### AlGa3O6 (Cm): adjusting biaxial strain in the (001) plane to obtain a required minimum direct gap

The aim is to find the biaxial strain in the (001) plane at which AlGa3O6 (Cm) attains a minimum direct gap of 2.744 eV (tolerance 0.008 eV). Calculations with PBEsol in VASP are used to answer this. Results can be obtained at -1.5, -1, -0.5 and 0 %. Intermediate or additional settings are not available.

Starting at 0 %, the value obtained is 2.681 eV.

An extreme setting was used for the first run, and the resulting value fell short of the target. The remaining settings all lie on one side of it. Of these, −0.5 % came next and gave 2.739 eV. The value is sufficiently close to the target of 2.744 eV, and the search is complete after two runs.